Search for a target mean nearest-neighbour distance among crystals that contain nitrogen

The aim is to find which of 9 crystals that contain nitrogen has a mean nearest-neighbour distance of 1.8178 Å, within 0.0200 Å. The mean nearest-neighbour distance is calculated with r2SCAN in VASP, one candidate at a time.

Before the search, the mean atomic mass of all candidates is known. The values are given below.

```
candidate      structure  mean atomic mass (u)
Ga2In2As3N           R3m                  76.0
Y3Sc2Al3N8            Cm                  34.4
SiGe5N8               Pm                  35.9
B2AsN                 Cm                  27.6
Ti3CN2              Cmcm                  30.6
La2Sc8AlInN12       C2/m                  39.5
Sc2AlInN4           P3m1                  36.0
Mg4Si3GeN8            P1                  22.9
Ti3Nb2N5            R-3m                  39.9
```

For crystals that contain nitrogen, earlier results show a general trend: where the mean atomic mass is higher, the mean nearest-neighbour distance is mostly larger. This trend guides the choice. The calculation for Ti3Nb2N5, the first candidate, gives 2.1429 Å. The value exceeds the target. The next choice is Mg4Si3GeN8, which has a lower mean atomic mass of 22.9 u, and the calculation gives 1.8294 Å. Since this result is within the tolerance of the target value, the search among the candidates is complete.